## Selection from crystals of space group R3m that contain selenium by lattice parameter a

Calculations with PBEsol+D3(BJ) in SIESTA 5.4.2 were used to find, among 16 crystals of space group R3m that contain selenium, one whose lattice parameter a is 4.002 Å, within 0.010 Å. One candidate was calculated at a time.

Known values of the mean atomic mass for all candidates are listed below.

```
candidate    mean atomic mass (u)
BiSbSe3                       114
AlCdAsSe                       73
ZnCdSe2                        84
GaInSe2                        86
MgHg3Se2S2                    106
Ga2TeSe                        87
ZnAlAsSe                       62
Al2SeS                         41
InSe                           97
BiSbTe2Se                     133
Sb2TeSe2                      106
Mg3BeHg3Se7                    88
Zn7Se3S4                       59
MgCd3Se2S2                     73
In2SeS                         85
Zn5Se2S3                       58
```

The candidates were chosen with the help of earlier results for crystals of space group R3m that contain selenium, in which a higher mean atomic mass mostly goes together with a larger lattice parameter a.

The first calculation was done for GaInSe2 and gave a lattice parameter a of 3.861 Å. Too low a result was obtained, and the next candidate, MgHg3Se2S2, was picked for its higher mean atomic mass of 106 u. Its result is 4.198 Å. A straight line through the last two results puts the target at a mean atomic mass of about 94 u. Of the candidates left, InSe comes nearest (97 u), and it gave 4.003 Å. With this value the target of 4.002 Å is reached within the tolerance, and this crystal was taken as the answer after three runs.